We determine the share of Ge replaced by Ti at which the mean nearest-neighbour distance of GeO2 (rutile) reaches 1.9598 Å, within 0.0030 Å, using MACE-MPA-0 calculations in MACE. Calculations are available only at 0, 25, 50, 75 and 100 %.

Starting at 0 %, we obtain 1.8992 Å. At the extreme setting the first result was too low, which leaves settings on one side only. The next run, at 25 %, gave 1.9068 Å. The change went the right way but fell short. Continuing to 50 % gives 1.9144 Å. The direction was correct but the step too small. The run at 75 %, beyond the last one, yields 1.9366 Å. Since the last step approached the target without reaching it, we go further, to 100 %, and obtain 1.9600 Å. The target of 1.9598 Å is thus met within the tolerance, and the search stops here. Interpolation between the runs places the exact value of 1.9598 Å at about 99.8 %.

The table below lists every run described above, in chronological order.

| share replaced (%) | mean nearest-neighbour distance (Å) |
|---|---|
| 0 | 1.8992 |
| 25 | 1.9068 |
| 50 | 1.9144 |
| 75 | 1.9366 |
| 100 | 1.9600 |